Using r2SCAN in VASP, I search for the biaxial strain in the (0001) plane that gives In3P2N (P3m1) a mean nearest-neighbour distance of 2.355 Å, with a tolerance of 0.001 Å. In this workflow I am limited to the settings -1.6, -0.8, 0, +0.8 and +1.6 %.

The first run, at 0 %, gives 2.362 Å.
So far the result has been too high. Stretching a crystal usually moves its atoms apart, which is why I chose -1.6 % for the next run. The result was 2.348 Å.
A straight line through the last two runs reaches the target at about -0.80 %. The nearest available setting is -0.8 %, which gives 2.355 Å.
This result is close enough to the target of 2.355 Å, and I end the search after three runs.